### Identifying a crystal with a given minimum optical phonon frequency among crystals of four elements

Sequential r2SCAN calculations in the unnamed plane-wave code are used to identify, among 8 crystals of four elements, a crystal with a minimum optical phonon frequency of 159.14 cm⁻¹ within 4.00 cm⁻¹. For each candidate, the volume per atom is available from earlier calculations and is given in the table below.

\begin{tabular}{lrr}
\hline
candidate & structure & volume per atom (Å³) \\
\hline
HfTi2CN2 & I4/mmm & 10.560 \\
LuAl2GaO6 & R3 & 9.896 \\
Li2CdSiS4 & I-4 & 20.845 \\
NbWSiC & P3m1 & 13.203 \\
Ba2TaGaO6 & P4/mmm & 13.270 \\
K2NaAlF6 & Fm-3m & 13.207 \\
BeCdSeS & Pmm2 & 20.858 \\
MgCu2GeTe4 & I-42m & 28.446 \\
\hline
\end{tabular}

The selection is guided by earlier results for crystals of four elements: in these, the minimum optical phonon frequency mostly falls as the volume per atom rises.

The first candidate, HfTi2CN2, gives a minimum optical phonon frequency of 188.32 cm⁻¹. The next candidate, Ba2TaGaO6, has a larger volume per atom of 13.270 Å³, chosen because the last result was too high. Its result is 87.07 cm⁻¹. The value falls short of the target. NbWSiC, whose volume per atom is smaller at 13.203 Å³, is calculated next. It gives 157.27 cm⁻¹. With this result, the crystal matching the target of 159.14 cm⁻¹ is found.